**Search over the strain along [001] under uniaxial stress for a target uniaxial stress of Cs2SnI4Br2 (Imm2)**

Using PBE in VASP, we searched for the strain along [001] under uniaxial stress at which the uniaxial stress of Cs2SnI4Br2 (Imm2) came to 0.14 GPa, within 0.02 GPa. Runs were possible only at the settings -1.6, -0.8, +0.8 and +1.6 %, so the calculations were limited to these values.

I started at −1.6 %, which gave −0.17 GPa. At this point the value was too low. From physics, more stretching needs more tensile stress. Following this, +0.8 % was run next and gave 0.07 GPa. A straight line through the last two runs reached the target at about +1.50 %. The nearest available setting was +1.6 %, which gave 0.13 GPa. This was within the tolerance of the target, so the search ended.

The runs were recorded in the table below in the same order as they were made.

```
strain (%)  uniaxial stress (GPa)
−1.6                        −0.17
0.8                          0.07
1.6                          0.13
```